The question is at which thickness of a film with (10-10) faces the mean nearest-neighbour distance of PdTe2 (CdI2 type) reaches 2.704 Å, within 0.001 Å. I answer it with PBE calculations in CP2K. Only the following settings can be run: 7.1, 10.6, 14.1 and 17.6 Å.

The first run, at 14.1 Å, gives 2.715 Å. The value is above the target. With only one point I cannot tell which way to move, so I ran a second calculation at 10.6 Å, which gives 2.707 Å.

The direction was right, but the step was too short. The next run is at 7.1 Å, with 2.704 Å. That is within tolerance, so I stopped there.

The complete run log, in order of execution, is as follows.

```
thickness (Å),mean nearest-neighbour distance (Å)
14.1,2.715
10.6,2.707
7.1,2.704
```